The aim here is to find which of 11 crystals of space group P-3m1 has a maximum zone-centre phonon frequency without LO shift of 268.8 cm⁻¹ within 10.0 cm⁻¹, calculating the maximum zone-centre phonon frequency without LO shift with PBEsol in GPAW for one candidate at a time. The table below lists the volume per atom of each candidate, as known from earlier calculations.

| candidate | volume per atom (Å³) |
|---|---|
| KAgI2 | 33.71 |
| Cs2InCuCl6 | 27.48 |
| Mg3As2 | 21.01 |
| CaMg2P2 | 21.17 |
| CaMg2As2 | 22.98 |
| Sc2Se3 | 24.08 |
| Ca2NF | 15.34 |
| Ba3SeO2 | 25.06 |
| CaMg2Sb2 | 27.70 |
| CaBe2As2 | 17.37 |
| Mg2CdBi2 | 28.09 |

Among crystals of space group P-3m1, a larger volume per atom has mostly gone along with a lower maximum zone-centre phonon frequency without LO shift in earlier results, which served as a guide in this search. The search begins with KAgI2, which gives a maximum zone-centre phonon frequency without LO shift of 133.2 cm⁻¹. As the result falls short of the target, Cs2InCuCl6, with a smaller volume per atom of 27.48 Å³, is calculated next and gives 267.7 cm⁻¹. That matches 268.8 cm⁻¹ within the tolerance, so this crystal is the one being looked for.